Matching a target volume per atom within crystals that contain barium

I search 12 crystals that contain barium for a volume per atom of 11.12 Å³, within 0.10 Å³, calculating each candidate in turn with rigid-ion Morse in LAMMPS. The mean atomic mass of all candidates is known beforehand. It is given in the following table.

```
candidate             structure  mean atomic mass (u)
Ba2SnO4                    Pnma                  65.3
BaCa3Ti4O12               Im-3m                  32.1
BaSnO3                     Imma                  60.8
Ba3ZrSn2O9                 Cmmm                  59.0
BaTi2SnO7                  Imma                  42.2
BaZrO3         cubic perovskite                  55.3
Ba4ZrTiSn2O12            I4/mmm                  55.9
BaSc2ZrO6                   R32                  41.4
Ba2Zr7O16                   R-3                  46.8
Ba2SrTi3O9                 Cmmm                  43.3
BaAl2SnO6                  Imm2                  40.6
BaGeO3                     R-3m                  51.6
```

In earlier results for crystals that contain barium, the volume per atom was mostly larger when the mean atomic mass was higher. This guides the search. First I calculate Ba4ZrTiSn2O12 and get 13.88 Å³. Above the target. A crystal with a lower mean atomic mass comes next, Ba2SrTi3O9 with 43.3 u, giving 12.57 Å³. Too high, so I move to a lower mean atomic mass and pick BaAl2SnO6 (40.6 u). The result is 11.06 Å³. With this crystal the search is complete after three runs.